We want the biaxial strain in the (0001) plane at which MoSn3S8 (R-3m) has a density of 4.08 g/cm³, give or take 0.01 g/cm³. The runs below use PBE in VASP. You can't pick an arbitrary value here. Runs are possible only at -1, 0, +1 and +2 %.

A first calculation at -1 % comes out at 4.14 g/cm³.

The value so far is too high. Since stretching a crystal usually lowers its density, the next setting to try is 0 %, and that gives 4.08 g/cm³.

That is within the tolerance, so the search stops here.